At what thickness of a film with (11-20) faces does the band gap of Cd4Te2SeS (R3m) reach 2.0 eV, to within 0.1 eV? We answer this with calculations using PBEsol in Quantum ESPRESSO. Calculations are possible at 4.4, 6.6, 8.8 and 11 Å, but not at any setting in between.

The first calculation is made at 11 Å and gives 1.2 eV.

At the extreme setting the value is too low. With no setting further out to try, the search has to continue on the opposite side, and 8.8 Å is the next candidate. Its result is 1.4 eV.

The direction was right but the step too short, so we continue to 6.6 Å, which gives 1.5 eV.

The last step went in the right direction but not far enough, so the next run is at 4.4 Å. It gives 2.0 eV.

The target of 2.0 eV is met within the tolerance, and the search ends here.